At which biaxial strain in the (0001) plane does the mean nearest-neighbour distance of SiO2 (P3_221) reach 1.605 Å, within 0.001 Å? We answered this with calculations using Vashishta in LAMMPS. Calculations are available only at -2.4, -1.2, 0, +1.2 and +2.4 %, so the answer is limited to these settings.

We started at 0 %, which gives 1.595 Å.

The value so far is too low, and since stretching a crystal usually moves its atoms apart, the next run moved to +1.2 %, which gave 1.600 Å.

A linear estimate from the last two runs points to about +2.4 %. We used +2.4 %, as near to this as possible, and found 1.604 Å.

The target, 1.605 Å, is thus reached within the tolerance after three runs, and the search ends.

Taken together, the runs described above are shown in the table below in the sequence in which they were done.

| strain (%) | mean nearest-neighbour distance (Å) |
|---|---|
| 0 | 1.595 |
| 1.2 | 1.600 |
| 2.4 | 1.604 |